We want to find the pressure that brings the mean nearest-neighbour distance of Ti3AlC (Pm-3m) to 2.238 Å, give or take 0.001 Å, using PBE in SIESTA. Runs can be done at 0, 2, 4 and 6 GPa, but not at any setting in between or beyond.

The first run, at 0 GPa, gives 2.265 Å. The value we have is too high, and we know that pressure usually brings the atoms closer together. That points us to 2 GPa. This run gives 2.256 Å. A straight line through the last two runs reaches the target at about 6.0 GPa. The nearest available setting is 6 GPa, which gives 2.238 Å. That falls close enough to 2.238 Å, and the search is done.